We seek the strain along [001] under uniaxial stress at which Ga2Au (antifluorite) has a uniaxial stress of 0.8 GPa, to within 0.1 GPa. The answer comes from WC calculations run in GPAW 26.7.0. No settings other than -2.4, -1.2, +1.2 and +2.4 % can be run.

The search begins at -1.2 %, which yields -0.5 GPa. The value so far is too low. It is known that more stretching needs more tensile stress. The next run therefore uses +2.4 %, which gives 0.8 GPa. This meets the target of 0.8 GPa within the tolerance. Two runs were needed in total.